Exercise: tuning the maximum zone-centre phonon frequency without LO shift of TiCoAs (half-Heusler) through the pressure

The maximum zone-centre phonon frequency without LO shift of TiCoAs (half-Heusler) depends on the pressure. We look for the pressure at which it equals 303 cm⁻¹, within 1 cm⁻¹. All runs use r2SCAN+rVV10 in VASP 6.6.1. The allowed settings are 0, 2.5, 5 and 10 GPa, and no others.

At 0 GPa, the calculation gives 296 cm⁻¹. A first result below the target at the outermost setting leaves only one direction open. The search therefore turns to 5 GPa and finds 310 cm⁻¹. From the last two points, a straight line predicts the target at roughly 2.5 GPa. We choose 2.5 GPa, which is closest. The result is 303 cm⁻¹. That is close enough to 303 cm⁻¹. No further run is needed.